## Tuning the density of Bi2Sb2Te3Se3 (Cm) by strain along [010] under uniaxial stress

Exercise: at which strain along [010] under uniaxial stress does the density of Bi2Sb2Te3Se3 (Cm) reach 7.090 g/cm³, within 0.004 g/cm³? Calculations with PET-OMat-S+D3(BJ) in UPET answer this. The search is restricted to -3, -2, -1 and 0 %, since no other settings can be run.

We begin at 0 % and obtain 7.040 g/cm³. So far the result is too low, and stretching a crystal usually lowers its density. This points to -1 %, which gives 7.061 g/cm³.

By a straight line through the last two runs, the target lies at about -2.4 %. Running -2 %, the closest available, yields 7.091 g/cm³. This lies within the tolerance, so the search ends after three runs.